# Finding the pressure at which Ru (hcp) reaches a set mean nearest-neighbour distance

Sought is the pressure that brings the mean nearest-neighbour distance of Ru (hcp) to 2.6414 Å, to within 0.0004 Å, as calculated with EAM in LAMMPS. Only the following settings are available: 0, 2.5, 5, 7.5 and 10 GPa.

A first calculation at 0 GPa yields 2.6522 Å. Known from physics: pressure usually brings the atoms closer together. With the current value too high, the search moves to 5 GPa and obtains 2.6444 Å. From the last two runs, a linear estimate gives about 6.9 GPa. Of the settings available, 7.5 GPa is nearest: 2.6422 Å. Right direction, too short a step: 10 GPa is tried next and gives 2.6404 Å. The target of 2.6414 Å lies between the results for 7.5 GPa and 10 GPa, which are neighbouring settings, but neither result is within the tolerance. The closest is 7.5 GPa, with 2.6422 Å. A straight line between the two results reaches the target at about 8.6 GPa.